For ZnS (wurtzite), I'm looking for the share of S replaced by P that gives a lattice parameter c of 6.37 Å ± 0.01 Å, using PBE in VASP. Calculations were possible at 0, 5.56, 12.5 and 25 %, and at no other settings.

Starting at 5.56 % gives 6.34 Å. That's too low, and one run doesn't show which way to go, so the next is at 12.5 %. It gives 6.36 Å. That meets the target of 6.37 Å within the tolerance. The search is finished.